The 12 crystals of space group Pm are searched for a Young's modulus of 150 GPa, within 5 GPa, by calculating one candidate at a time with MACE-MPA-0 in MACE 0.3.16.

The table lists the volume per atom of each candidate, as obtained in earlier calculations.

\begin{tabular}{lr}
\hline
candidate & volume per atom (Å³) \\
\hline
Ga7SbAs8 & 24.55 \\
La8Te3Se3N4 & 27.29 \\
AlGa2InSb4 & 31.28 \\
MgCdO2 & 14.53 \\
V3CoNi3Si & 11.61 \\
Pd2PtIrSi4 & 14.87 \\
CoNi2Cu3Sn2 & 13.47 \\
ReMoSbS2 & 18.84 \\
Hf2TiTaO8 & 11.03 \\
Si5SnN8 & 11.50 \\
ZnSnS2 & 24.22 \\
Ti3TaNbRu5 & 15.09 \\
\hline
\end{tabular}

For crystals of space group Pm, earlier results link a larger volume per atom mostly to a lower Young's modulus. The search uses this to choose candidates.

MgCdO2 comes first and gives 80 GPa. This is too low, so a crystal with a smaller volume per atom comes next: Hf2TiTaO8, with 11.03 Å³. It gives 147 GPa. The result is within the tolerance, and this crystal is the one sought.